## Finding the pressure that gives BaSrTi2O6 (P4/mmm) the wanted volume per atom

I need the pressure at which BaSrTi2O6 (P4/mmm) has a volume per atom of 12.224 Å³, with a tolerance of 0.020 Å³. To find it I ran PBEsol+U calculations in SIESTA at several settings. Only the following settings can be run: 0, 1.5, 3 and 6 GPa.

My first setting was 0 GPa, which gives 12.440 Å³. Status: the value is too high. From physics, pressure lowers the volume per atom. I therefore ran 1.5 GPa next, which returned 12.335 Å³.

A straight line through the last two runs reaches the target at about 3.1 GPa. The nearest available setting is 3 GPa, which gives 12.236 Å³. That meets the target within tolerance. I ended the search after three runs.